At what pressure does the band gap of H2C11OF4 (P-1) reach 2.560 eV, within 0.030 eV? We answer this with HISS calculations in the unnamed code. All structures were relaxed with r2SCAN+D3(BJ) before these calculations. The settings open to us are limited to 0, 2, 4 and 6 GPa.

The first run, at 4 GPa, gives 2.347 eV.
Too low, but a single run gives no direction, so we added a run at 2 GPa. It gives 2.557 eV.
This is close enough to 2.560 eV, and the search ends after two runs.